## Setting the lattice parameter a of SiGeSn2 (P-4m2) by variation of share of Si replaced by Pb

This entry records a search for the share of Si replaced by Pb at which SiGeSn2 (P-4m2) has a lattice parameter a of 6.5020 Å, to within 0.0200 Å. All runs use PBE in the unnamed plane-wave code. The accessible settings are limited to 0, 33.3, 66.7 and 100 %, and the answer is therefore confined to these values.

The first run, at 0 %, gave 6.1408 Å. Since the first run already sat at the end of the range and fell short of the target, the only settings left to test are on the opposite side. Setting 66.7 % was taken next and gave 6.3965 Å. A straight line through the last two runs reaches the target at about 94 %. The nearest available setting, 100 %, gave 6.5042 Å. The result at 100 %, 6.5042 Å, falls within the tolerance. The target of 6.5020 Å was thus met after three runs.